# Searching crystals of space group I-42m for a chosen formation energy

Among 17 crystals of space group I-42m, which has a formation energy of −1.157 eV/atom? We accept a deviation of 0.100 eV/atom. The formation energy comes from r2SCAN calculations in the unnamed plane-wave code, one candidate at a time. We already know the mean nearest-neighbour distances from earlier calculations. They are:

```json
[
  {"candidate": "Na4Zn3HgAs4", "mean nearest-neighbour distance (Å)": 2.7384},
  {"candidate": "BeAl2SiP4", "mean nearest-neighbour distance (Å)": 2.2586},
  {"candidate": "Li3PS4", "mean nearest-neighbour distance (Å)": 2.2007},
  {"candidate": "HfZnAu2S4", "mean nearest-neighbour distance (Å)": 2.3946},
  {"candidate": "Zr3HfO8", "mean nearest-neighbour distance (Å)": 2.0672},
  {"candidate": "Mg2GaAgS4", "mean nearest-neighbour distance (Å)": 2.3596},
  {"candidate": "Mg2AlCuTe4", "mean nearest-neighbour distance (Å)": 2.6663},
  {"candidate": "SrLaNb2O6", "mean nearest-neighbour distance (Å)": 2.1564},
  {"candidate": "Re3P", "mean nearest-neighbour distance (Å)": 2.4159},
  {"candidate": "Zr3HfSe8", "mean nearest-neighbour distance (Å)": 2.6347},
  {"candidate": "CaZr2PbO6", "mean nearest-neighbour distance (Å)": 2.1839},
  {"candidate": "Zr3HfS8", "mean nearest-neighbour distance (Å)": 2.5058},
  {"candidate": "Be3CoO4", "mean nearest-neighbour distance (Å)": 1.6940},
  {"candidate": "Cu2HgSiTe4", "mean nearest-neighbour distance (Å)": 2.5962},
  {"candidate": "Mg2AlAuTe4", "mean nearest-neighbour distance (Å)": 2.6902},
  {"candidate": "LaLuTi2O6", "mean nearest-neighbour distance (Å)": 2.0732},
  {"candidate": "BaZr2SnO6", "mean nearest-neighbour distance (Å)": 2.2204}
]
```

Among crystals of space group I-42m, those with a larger mean nearest-neighbour distance mostly have a higher formation energy, according to earlier results. The search follows this.

We start with Mg2AlCuTe4, which gives −0.719 eV/atom. This lies above the target. We move to a smaller mean nearest-neighbour distance and pick Cu2HgSiTe4 (2.5962 Å). It gives −0.150 eV/atom. The rule of thumb failed for Cu2HgSiTe4. Its result is further from the target, so mean nearest-neighbour distance is not the whole story. The search continues. Since the value is too high, the next candidate has a smaller mean nearest-neighbour distance. That is Mg2GaAgS4, with 2.3596 Å. Its result is −1.163 eV/atom. This crystal fits. No further candidate is needed.